To answer at which pressure the band gap of WMoSeS3 (P3m1) reaches 1.00 eV within 0.01 eV, runs with GLLB-SC in GPAW 26.7.0 are carried out. Before these calculations, all structures were relaxed with PBE+D3(BJ). Only the settings 0, 1, 2 and 3 GPa were available for the runs.

Starting at 0 GPa, the calculation gives 1.18 eV.

A value that is too high at an end of the range leaves just one direction to go. So the search moves to 2 GPa. This run gives 1.00 eV.

The tolerance is satisfied at this point, which concludes the search.